**Selection of a crystal with a given effective hole mass from crystals of three elements**

Among 14 crystals of three elements, a crystal with an effective hole mass of 0.7 mₑ (tolerance 0.1 mₑ) is sought. Each candidate is calculated separately with HSE06 in the unnamed plane-wave code.

Earlier calculations give the following values of band gap for the candidates.

<table>
<tr><th>candidate</th><th>band gap (eV)</th></tr>
<tr><td>LuGaO3 (R-3c)</td><td>5.597</td></tr>
<tr><td>Zn2HgSe3 (P1)</td><td>0.971</td></tr>
<tr><td>AlAgS2 (P3m1)</td><td>2.842</td></tr>
<tr><td>Al2In3P5 (R3m)</td><td>1.940</td></tr>
<tr><td>MgSb2O6 (C2/m)</td><td>3.280</td></tr>
<tr><td>ZrZnN2 (P3m1)</td><td>3.243</td></tr>
<tr><td>TiNiGe (half-Heusler)</td><td>0.862</td></tr>
<tr><td>CsSnCl3 (Pnma)</td><td>3.889</td></tr>
<tr><td>YTaO4 (P2/c)</td><td>5.763</td></tr>
<tr><td>Zn2TeSe (P-4m2)</td><td>1.979</td></tr>
<tr><td>BaNiO2 (Cmcm)</td><td>2.779</td></tr>
<tr><td>MgZrN2 (P3m1)</td><td>3.330</td></tr>
<tr><td>Al2AsP (P2_1/m)</td><td>1.002</td></tr>
<tr><td>YScO3 (Pmn2_1)</td><td>3.739</td></tr>
</table>

In earlier results for crystals of three elements, crystals with a larger band gap mostly also had a larger effective hole mass, and this is used to direct the search.

For MgSb2O6, the first crystal calculated, the effective hole mass comes out as 4.0 mₑ.

The value is too high. TiNiGe, with its smaller band gap of 0.862 eV, is calculated next and yields 0.7 mₑ.

This crystal meets the criterion, which concludes the search.